# Searching crystals that contain chromium for a given maximum atomic orbital moment

This section searches 10 crystals that contain chromium for a maximum atomic orbital moment of 0.006 μB, with a tolerance of 0.001 μB. We compute the maximum atomic orbital moment of one candidate after another with PBEsol+SOC in VASP 6.6.1. Before these calculations, we relax the crystal structures with PBEsol.

The following table gives, for every candidate, the maximum atomic spin moment known from earlier calculations.

```
candidate	structure	max. spin moment of an atom (μB)
CrBiO3	R3c	2.614
CrRh3	Cu3Au type	1.674
SrCrO2	P4/mmm	2.641
TiCrO3	R3c	2.126
MnCrGe	P6_3/mmc	1.077
Mn8Cr	I4/mmm	0.995
CrCoGe	P6_3/mmc	1.718
Cr2CoSe4	C2/m	2.865
CrSbO3	R3c	2.629
CrNiGe	P6_3/mmc	1.730
```

Among crystals that contain chromium, a larger maximum atomic spin moment mostly goes with a larger maximum atomic orbital moment, as earlier results show. The search uses this relation to choose its candidates.

For TiCrO3, our first candidate, the calculation yields 0.031 μB. We are above the target and move to MnCrGe, whose maximum atomic spin moment of 1.077 μB is smaller. This gives 0.024 μB. Since the result exceeds the target, the next candidate has a smaller maximum atomic spin moment. We take Mn8Cr (0.995 μB) and find 0.005 μB. This crystal matches the target 0.006 μB and ends the search after three runs.